Tuning the volume per atom of Ag (bcc) by pressure

Target: a volume per atom of 17.7 Å³ (within 0.1 Å³) for Ag (bcc). The pressure is varied and each setting is calculated with r2SCAN-L in VASP 6.6.1. The answer is limited to the computed settings, which are 0, 2.5, 5, 7.5 and 10 GPa.

First run: 7.5 GPa, giving 16.6 Å³. So far the value is too low. It is known that pressure lowers the volume per atom. Accordingly 2.5 GPa is tried next and yields 17.4 Å³. Drawing a straight line through the last two runs puts the target near 0.6 GPa. The closest available setting is 0 GPa, which gives 17.9 Å³. The target of 17.7 Å³ lies between the results for 0 GPa and 2.5 GPa, which are neighbouring settings, but neither result is within the tolerance. The closest is 0 GPa, with 17.9 Å³. A straight line between the two results reaches the target at about 1.0 GPa.